The task is to find, among 9 films with (010) faces, one with an ionisation energy of 4.504 eV to within 0.090 eV. I run revPBE+D3(BJ) in VASP for one candidate after another. For the structures, I used the result of a relaxation with PBEsol done before these runs. From earlier calculations I already have the band gap for every candidate:

| candidate | crystal structure | film | band gap (eV) |
|---|---|---|---|
| LiAsSe2(010) | Cc | 8.1 Å | 0.74 |
| Sr2Cl3F(010) | – | 13 Å, F at the surface | 5.09 |
| In3Sb2P(010) | Imm2 | 20.1 Å | 0.30 |
| Sr2BrCl3(010) | – | 13 Å, Br at the surface | 4.80 |
| Al5As3P2(010) | Cm | 5.9 Å | 0.35 |
| CaCdS2O8(010) | Amm2 | 10.4 Å | 3.80 |
| Sr2ICl3(010) | – | 13 Å, I at the surface | 4.14 |
| SrCl2(010) | – | 13 Å, Cl at the surface | 5.34 |
| ZnCd3Te4(010) | Cm | 11.3 Å | 1.72 |

Earlier results for films with (010) faces show that those with a larger band gap mostly have a higher ionisation energy. I use this to choose the next candidate. My first run is for Al5As3P2(010), and the result is 5.367 eV. Too high, so I move to a smaller band gap and pick In3Sb2P(010) (0.30 eV). The result is 4.442 eV. This crystal meets the target, and I end the search.